The task is to find the number of layers that gives ZnCl2 (R-3m) a band gap of 4.08 eV, to within 0.02 eV. The runs use LDA in Quantum ESPRESSO. A relaxation with rev-vdW-DF2 preceded these calculations and fixed the structures. Calculations are available only at the following settings: 1, 2, 3 and 4 layers.

Starting at 3 layers, the run gives 4.00 eV.

The result falls short of the target. A second run at 2 layers, needed to find the direction, yields 4.09 eV.

That falls within the tolerance, which ends the search. It took two runs in total.